Using VASP 6.6.1 with PBE, we screen 12 films that contain silicon one by one for a work function of 3.52 eV within 0.06 eV. Earlier calculations give the mean nearest-neighbour distance of each candidate:

| candidate | crystal structure | film | mean nearest-neighbour distance (Å) |
|---|---|---|---|
| Sc2Pt3Si2(010) | Pbam | 4.4 Å | 2.535 |
| Pt2Si(100) | I4/mmm | 4.0 Å | 2.432 |
| HfTiSi2Ge2(100) | C2 | 4.4 Å | 2.548 |
| Ti2NiPtSi4(010) | – | 13 Å, Ni at the surface | 2.457 |
| Si3SnC4(11-20) | R3m | 4.8 Å | 1.864 |
| MnNi2Si(110) | Heusler | 8.1 Å | 2.418 |
| LaSi(100) | Cmcm | 6.9 Å | 2.756 |
| OsSi(001) | P2_13 | 7.2 Å | 2.394 |
| ZrHfSi2(010) | Pmc2_1 | 5.3 Å | 2.566 |
| ZrTiSi2(100) | – | 7 Å, Zr at the surface | 2.678 |
| Ni2MoSi3(111) | – | 13 Å, Mo at the surface | 2.327 |
| RuSi(110) | CsCl type | 6.2 Å | 2.506 |

The choice is guided by earlier results for films that contain silicon: those with a larger mean nearest-neighbour distance mostly have a smaller work function.

First, Pt2Si(100) is calculated: 5.32 eV.

Since the value lies above the target, we turn to LaSi(100), whose mean nearest-neighbour distance is larger at 2.756 Å. It gives 3.45 eV.

Linear estimation suggests a mean nearest-neighbour distance of about 2.744 Å. Among those left, ZrTiSi2(100) (2.678 Å) is closest, with a result of 3.56 eV.

This crystal is the one sought, and the search ends.